## Finding the right longitudinal speed of sound among crystals that contain lutetium

This search goes through 15 crystals that contain lutetium looking for a longitudinal speed of sound of 3.772 km/s (tolerance 0.100 km/s). Each candidate is calculated on its own, using PBE in GPAW. The table below gives the mean nearest-neighbour distance of each candidate, taken from earlier calculations.

| candidate | structure | mean nearest-neighbour distance (Å) |
|---|---|---|
| LuH2 | fluorite | 2.1726 |
| CaLu2S4 | spinel | 2.6988 |
| Lu3TiH8 | Pm-3m | 2.0193 |
| LuZnAlPd | F-43m | 2.8379 |
| LuY2B6 | R-3m | 2.1394 |
| LuYP2O8 | I-4m2 | 1.6880 |
| LuAl2 | cubic Laves | 2.8973 |
| LuAl3 | Cu3Au type | 2.9643 |
| LuAg | CsCl type | 3.0905 |
| LuTi3H8 | Pm-3m | 1.9559 |
| LuHg | CsCl type | 3.1699 |
| LuYV2O8 | I-4 | 1.8402 |
| LuS | rock salt | 2.6938 |
| LuScP2O8 | I-4m2 | 1.6758 |
| LuGa3 | Cu3Au type | 2.9817 |

Earlier results for crystals that contain lutetium show that those with a larger mean nearest-neighbour distance mostly have a lower longitudinal speed of sound, which helps pick the next candidate.

1. Run 1 is LuTi3H8, and the longitudinal speed of sound comes out as 5.563 km/s.
2. The last result is above the target, so the search moves to a larger mean nearest-neighbour distance. LuS, with 2.6938 Å, gives 4.259 km/s.
3. Going by a linear estimate, the target sits at a mean nearest-neighbour distance of about 2.9694 Å. We ran LuAl3 (2.9643 Å), the closest left, and got 5.335 km/s.
4. Not what the rule of thumb predicted: LuAl3 is further off. Mean nearest-neighbour distance isn't everything here. On to the next. Since the value exceeds the target, the next candidate is LuHg, whose mean nearest-neighbour distance is larger at 3.1699 Å. Its result is 2.920 km/s.
5. Drawing a straight line through the two latest points suggests a mean nearest-neighbour distance near 3.0974 Å. So next is LuAg (3.0905 Å): 3.353 km/s.
6. That falls short. Trying a smaller mean nearest-neighbour distance with LuGa3 (2.9817 Å) gives 3.757 km/s.

That settles it: this is the crystal we were looking for.